Here I determine, with r2SCAN calculations in the unnamed plane-wave code, the thickness of a hydrogen-capped film with (311) faces at which Si (diamond) has an ionisation energy of 5.397 eV within 0.020 eV. Only the settings 6.6, 9.8, 13.1 and 16.4 Å can be calculated here.

The first run, at 9.8 Å, gives 5.137 eV. The result lies below the target, but the direction is not yet clear from one run, so I try 13.1 Å. That gives 4.993 eV. That moved away from the target, so the next run is at 6.6 Å, on the other side, with 5.391 eV. This falls within the tolerance, so I ended the search.